The thickness of a film with (110) faces that gives HfPtSi (half-Heusler) a chosen mean nearest-neighbour distance

Task: find the thickness of a film with (110) faces at which the mean nearest-neighbour distance of HfPtSi (half-Heusler) reaches 2.521 Å, within 0.002 Å. Calculations with PET-OMAD-S in UPET answer this. The available settings are 4.3, 6.5, 8.6 and 10.8 Å, and nothing in between can be run.

At 6.5 Å, the first result is 2.516 Å.

Below target. A second run at 10.8 Å is needed to see the direction, and it gives 2.540 Å.

Results at 6.5 Å and 10.8 Å bracket the target. The next run is at 8.6 Å, in between, giving 2.522 Å.

Here the search ends, since the result is within the tolerance.